Tuning the density of MnFe2Ni9 (Cmmm) through the biaxial strain in the (001) plane

To find the biaxial strain in the (001) plane at which MnFe2Ni9 (Cmmm) attains a density of 9.037 g/cm³, within 0.006 g/cm³, we performed a series of PBEsol calculations with VASP. Since runs are possible only at -1.5, -1, -0.5 and 0 %, the answer is restricted to these values.

Starting at 0 %, we obtain 8.999 g/cm³. It is known that stretching a crystal usually lowers its density. As the current result was too low, this pointed to -1 % as the next setting, and the run there gave 9.078 g/cm³.

Drawing a straight line through the last two points suggests that the target is reached at roughly -0.48 %. At the nearest available setting, -0.5 %, the calculation yields 9.037 g/cm³. This is close enough to the target of 9.037 g/cm³ to fall within the tolerance, which ended the search.

The table below lists all of the runs described above in the order in which they were performed.

| strain (%) | density (g/cm³) |
|---|---|
| 0 | 8.999 |
| -1 | 9.078 |
| -0.5 | 9.037 |